**Locating a crystal with a specified ionisation energy among films that contain gallium**

Target: an ionisation energy of 7.04 eV, within 0.09 eV, among 12 films that contain gallium. Candidates are calculated sequentially with RPBE in SIESTA. These calculations start from structures that had already been relaxed with PBEsol.

Each candidate's band gap has already been calculated. The values are summarised in the table below.

```
candidate	crystal structure	film	band gap (eV)
NbGaO4(010)	Cmmm	6.7 Å	2.873
AlGaO3(11-20)	R3c	4.9 Å	2.130
Ga3As2P(10-10)	P6_3mc	3.4 Å	2.010
Al2GaN3(100)	Cmc2_1	4.7 Å	1.947
AlGa2SbAs2(100)	Imm2	8.3 Å	0.824
Ga4InSb5(11-20)	R3m	8.8 Å	0.738
MgScGaO4(11-20)	R3m	6.6 Å	3.448
Ga2O3(100)	C2/m	17.9 Å	2.329
AlGa3In2As6(10-10)	P31m	12.3 Å	1.275
GaInAs2(11-20)	R3m	4.2 Å	1.774
GaInN2(100)	Pmn2_1	8.4 Å	0.972
LiGaTe2(11-20)	R3m	6.5 Å	1.102
```

In earlier results for films that contain gallium, crystals whose band gap is larger mostly have an ionisation energy that is higher as well. This trend steers the search. The calculation for LiGaTe2(11-20), the first candidate, yields an ionisation energy of 5.19 eV. Too low. The next choice is NbGaO4(010), whose band gap of 2.873 eV is larger, and it yields 7.00 eV. This is the crystal the search was looking for, so it ends here.